Target: a Fermi velocity of 5.700 ×10⁵ m/s, within 0.060 ×10⁵ m/s, among 9 crystals of space group Cmmm. Each candidate is calculated separately with TPSS in VASP 6.6.1.

From earlier calculations, the volume per atom of each candidate is already known:

```
candidate  volume per atom (Å³)
TiSi                     14.226
AgRe                     15.838
TaAg                     17.400
AgW                      16.478
AgMo                     16.041
CoCu                     11.206
NbSi                     15.750
CuIr                     13.453
HfSi                     17.158
```

Past results on crystals of space group Cmmm point one way. A larger volume per atom usually comes with a higher Fermi velocity, and that helps decide what to try.

Candidate 1 is AgMo, with a Fermi velocity of 5.467 ×10⁵ m/s. Too low. Going to a larger volume per atom, I picked AgW (16.478 Å³), which gives 5.602 ×10⁵ m/s. A straight line through the last two results puts the target at a volume per atom of about 16.795 Å³. Among the remaining candidates, HfSi comes nearest, at 17.158 Å³. It gives 5.218 ×10⁵ m/s. With HfSi, the result moved off target despite its volume per atom. The search goes on. As the value falls short of the target, a crystal with a larger volume per atom is chosen next. This is TaAg, at 17.400 Å³, and the result is 5.669 ×10⁵ m/s. That is the one. Finished after four runs.